### Searching crystals that contain lithium for a given band gap

Here 11 crystals that contain lithium are searched for a band gap of 3.09 eV, within 0.10 eV. PBE+SOC runs in GPAW take them one after another. All crystals were relaxed with PBEsol first.

Each candidate comes with a known mean atomic mass, as follows:

| candidate | mean atomic mass (u) |
|---|---|
| Li3TaTe2Se2 (Cmm2) | 77 |
| LiScTe2 (R3m) | 77 |
| LiScSe2 (R3m) | 52 |
| LiInTe2 (R-3m) | 94 |
| LiCuSn (P6_3/mmc) | 63 |
| LiScTeSe (R3m) | 65 |
| LiTaO3 (R3c) | 47 |
| Li2TaNbO6 (R3) | 38 |
| NaLiNb2O6 (R3) | 31 |
| LiInTe2 (Fd-3m) | 94 |
| LiNbO3 (R3c) | 30 |

For crystals that contain lithium, a higher mean atomic mass has mostly come with a smaller band gap in earlier results, and the choice uses this. To begin, Li3TaTe2Se2 was calculated. It gives 1.85 eV. The last result is below the target, so the search moves to a lower mean atomic mass. LiCuSn, with 63 u, gives 0.00 eV. The result for LiCuSn moved away from the target, against the rule of thumb. Mean atomic mass is not all that counts. To bring the value up, the next candidate has a lower mean atomic mass: LiNbO3 (30 u). It returns 3.45 eV. A straight line through the last two results puts the target at a mean atomic mass of about 33 u. Closest among those left is NaLiNb2O6 (31 u), which gives 3.12 eV. That matches 3.09 eV within the tolerance, so this is the crystal.